### The thickness of a film with (110) faces that brings Cs2PtBr6 (Fm-3m) to the wanted mean nearest-neighbour distance

I search for the thickness of a film with (110) faces that gives Cs2PtBr6 (Fm-3m) a mean nearest-neighbour distance of 2.741 Å, within 0.001 Å. The runs use PET-OMAD-S in UPET. The available runs cover 3.9, 7.8, 11.7 and 15.6 Å, with nothing in between.

The first run, at 3.9 Å, gives 2.710 Å. A value below the target came from the very first run, which used an extreme setting. Only the settings on the opposite side are left, and 11.7 Å is tried next, giving 2.738 Å. The value moves toward the target without reaching it, so I go on to 15.6 Å and get 2.741 Å. This meets the target 2.741 Å within the tolerance, so no further runs are needed.